So here's the problem: for PdPtGe2 (P2_1/m), what strain along [010] under uniaxial stress gives a transverse strain of 1.28 %, to within 0.10 %? We'll work it out with PBEsol calculations in GPAW 26.7.0. The set of possible runs is limited to -3, -1.5, +1.5 and +3 %.

Our first setting is +1.5 %, and it gives -0.58 %. The current value is too low. It is known that a crystal that is stretched in one direction usually shrinks across it. Following that, the next setting is -1.5 %, with a result of 0.60 %. A straight line through the last two results hits the target at roughly -3.2 %. The nearest setting to that is -3 %, which gives 1.25 %. That meets the target of 1.28 % within the tolerance. The search took three runs in total.

To keep track, the table below lists every run so far in the order it was carried out.

```
strain (%)  transverse strain (%)
1.5                         -0.58
-1.5                         0.60
-3                           1.25
```